For Ti3WO8 (C222) I look for the share of Ti replaced by Hf that brings the density to 6.4 g/cm³, give or take 0.2 g/cm³, using MACE-MPA-0 in MACE. My calculations are restricted to 0, 33.3, 66.7 and 100 %, so the answer has to come from those runs.

Starting point: 0 %, giving 5.1 g/cm³. My first run was at one end of the range of settings, and its value came out too low. That leaves only settings on one side, so I ran 33.3 % next. It gives 6.3 g/cm³. This is close enough to 6.4 g/cm³, and the search ends.